# Pressure as a control parameter for the lattice parameter c of Al2GaBAs4 (Cm)

Calculations with PBE in GPAW 26.7.0 are used to locate the pressure at which Al2GaBAs4 (Cm) has a lattice parameter c of 6.5547 Å, within 0.0100 Å. Calculations are available only at 0, 1, 2 and 3 GPa.

The search starts at 3 GPa, where the result is 6.4249 Å.

So far the value is too low. It is known that pressure usually shortens the lattice parameters. The next run accordingly used 1 GPa and obtained 6.6668 Å.

A straight line through the last two runs reaches the target at about 1.9 GPa. The nearest available setting is 2 GPa, which gives 6.5606 Å.

The run at 2 GPa gives 6.5606 Å, which meets the target of 6.5547 Å. The search took three runs.